## Screening crystals that contain cobalt for a target elastic constant C11

Among 9 crystals that contain cobalt, one with an elastic constant C11 of 259 GPa, within 8 GPa, is sought. Calculations use PBEsol in the unnamed code, one candidate per run.

Earlier calculations provide the following volumes per atom for the candidates.

| candidate | volume per atom (Å³) |
|---|---|
| FeCo (CsCl type) | 11.0 |
| CoSi2 (fluorite) | 12.5 |
| NbAlCoCu (P4mm) | 13.0 |
| Nb2CoRu (P4/mmm) | 14.8 |
| In2Co (I4/mcm) | 18.3 |
| TiCo6AgC2 (P4/mmm) | 10.4 |
| FeCoNi (P3m1) | 10.7 |
| Mn4Co3Pt (P4/mmm) | 12.0 |
| NbCo6W (P-6m2) | 11.3 |

For crystals that contain cobalt, earlier results link a larger volume per atom to a lower elastic constant C11 in most cases. This trend guides which candidate comes next. Candidate one, FeCo, yields 295 GPa. The value is too high. Mn4Co3Pt, whose volume per atom is larger at 12.0 Å³, gives 317 GPa. The result for Mn4Co3Pt moved away from the target, against the rule of thumb. Volume per atom is not the only factor. NbAlCoCu follows, chosen for its larger volume per atom of 13.0 Å³. Result: 262 GPa. The target is met within the tolerance, and this crystal ends the search.